### Screening of crystals of space group R3 for a target band gap

Which of 11 crystals of space group R3 has a band gap of 2.87 eV within 0.20 eV? To answer this, candidates were calculated one after another using GFN1-xTB as implemented in tblite 0.8.0. The following table gives the known mean atomic mass for every candidate.

\begin{tabular}{lr}
\hline
candidate & mean atomic mass (u) \\
\hline
Cu5AuCl6 & 61 \\
Ag5AuCl6 & 79 \\
Si7Sn & 39 \\
AlB5N6 & 14 \\
Si6Ge7Sn & 57 \\
B6PN5 & 14 \\
TiSi5C6 & 22 \\
Ge7Sn & 78 \\
SiGe7 & 67 \\
ZrSi5C6 & 25 \\
Si5SnC6 & 28 \\
\hline
\end{tabular}

Among crystals of space group R3, a higher mean atomic mass has in earlier results mostly gone with a smaller band gap. The selection of candidates was guided accordingly. The first candidate is Si6Ge7Sn, for which the band gap comes out at 0.41 eV. Being below the target, this result points to a lower mean atomic mass. Si5SnC6, with 28 u, was therefore calculated next and gives 2.82 eV. This is the crystal sought, identified after two runs.